At what strain along [0001] under uniaxial stress does AlInSbN (P3m1) reach a density of 5.16 g/cm³, within 0.01 g/cm³? I addressed this with a series of PBE calculations in the unnamed code. Calculations can be carried out only at the following settings: -2, -1, 0, +1 and +2 %.

The first run, at 0 %, gave 5.19 g/cm³.

Given that stretching a crystal usually lowers its density, and that the value so far was too high, the appropriate next setting was +1 %. At this setting I found 5.17 g/cm³. This is close enough to 5.16 g/cm³ to fall within the tolerance, so no further runs were needed.